### Adjusting the share of Ge replaced by P to set the lattice parameter a of GeSn (Pm)

Calculations with PBEsol in GPAW 26.7.0 were made to find at which share of Ge replaced by P the lattice parameter a of GeSn (Pm) would come to 5.83 Å, with a tolerance of 0.01 Å. No settings other than 0, 6.25, 12.5 and 25 % could be used for the runs.

The search began at 0 %, where the value came out at 6.11 Å.

The first run used the extreme setting at one end of the available range, and its value was already too high. Only settings on one side of it could therefore bring the value down, and the next run used 6.25 %, which gave 6.05 Å.

The last two runs, joined by a straight line, pointed to about 29.2 %. The next run was therefore made at 25 %, the nearest setting available, and gave 5.83 Å.

This lay within the tolerance of the target, and the search ended there after three runs.

The entries in the table below follow the sequence in which the calculations were performed.

```
share replaced (%),a (Å)
0,6.11
6.25,6.05
25,5.83
```